Candidates: 14 crystals that contain zirconium. Target: a shear modulus of 61 GPa, within 6 GPa. Method PET-OMat-S, code UPET 0.3.1, one candidate per run. Candidates and their formation energy, from prior calculations:

```json
[
  {"candidate": "ZrHf2BCN", "structure": "Pm", "formation energy (eV/atom)": -1.1465},
  {"candidate": "ScZr2V", "structure": "Pmm2", "formation energy (eV/atom)": 0.2208},
  {"candidate": "Zr2TaGe6", "structure": "C222", "formation energy (eV/atom)": -0.4430},
  {"candidate": "Zr2TaCo2Si3", "structure": "Cmc2_1", "formation energy (eV/atom)": -0.7945},
  {"candidate": "ZrTa5C6", "structure": "P-3m1", "formation energy (eV/atom)": -0.7045},
  {"candidate": "Zr2GaSi3", "structure": "C2/m", "formation energy (eV/atom)": -0.6214},
  {"candidate": "ZrNb2MoN4", "structure": "P2/m", "formation energy (eV/atom)": -0.9140},
  {"candidate": "Sr3Zr3Co2Ni2", "structure": "Cm", "formation energy (eV/atom)": 0.0921},
  {"candidate": "Zr3HfTi2N6", "structure": "Cm", "formation energy (eV/atom)": -1.7693},
  {"candidate": "ZrVN2", "structure": "Imm2", "formation energy (eV/atom)": -1.2082},
  {"candidate": "Zr4Co4Sb3As", "structure": "P-43m", "formation energy (eV/atom)": -0.7681},
  {"candidate": "Zr2HfAl3Ni3", "structure": "Amm2", "formation energy (eV/atom)": -0.6484},
  {"candidate": "ZrHfH2", "structure": "Pmm2", "formation energy (eV/atom)": -0.4162},
  {"candidate": "Zr2CrMo5N8", "structure": "P2/m", "formation energy (eV/atom)": -0.6837}
]
```

In earlier results for crystals that contain zirconium, the shear modulus is mostly lower when the formation energy is higher. This is used to choose the next candidate.

For ZrVN2, the first candidate, the shear modulus comes out as 153 GPa. Since the value is above the target, a candidate with a higher formation energy follows: ZrHfH2, at -0.4162 eV/atom. Result: 21 GPa. Joining the last two results by a straight line, the target corresponds to a formation energy near -0.6562 eV/atom. Next is Zr2HfAl3Ni3, at -0.6484 eV/atom, giving 59 GPa. The target value 61 GPa is met by this crystal, and the search stops.